Among 14 crystals of space group I-4m2, one with a formation energy of −1.73 eV/atom, within 0.07 eV/atom, was sought. Candidates were calculated one after another with LDA, using CP2K 2026.2.

Values of mean nearest-neighbour distance from earlier calculations were available for all candidates and are given below.

| candidate | mean nearest-neighbour distance (Å) |
|---|---|
| Ga2CuPS2 | 2.28 |
| AlIn2SbP2 | 2.51 |
| MgGaCu2 | 2.64 |
| Ti2Al3N3O4 | 1.90 |
| Al3AsP2 | 2.37 |
| Bi2TeSe2 | 2.86 |
| AlIn2Sb3 | 2.72 |
| Ga3AsP2 | 2.36 |
| In3AsP2 | 2.55 |
| In2CuAsSe2 | 2.49 |
| In7SbAs6 | 2.64 |
| Si2CO2 | 1.70 |
| Ga2GeTe4 | 2.78 |
| Bi2AsSeCl | 2.97 |

For crystals of space group I-4m2, earlier results indicated that the formation energy was mostly higher where the mean nearest-neighbour distance was larger. This rule guided the search.

1. The calculation for AlIn2SbP2, the starting candidate, gave −0.24 eV/atom.
2. Too high. The search moved to a smaller mean nearest-neighbour distance and chose Si2CO2, at 1.70 Å, which gave −1.72 eV/atom.

The crystal therefore met the requirement, and the search stopped here.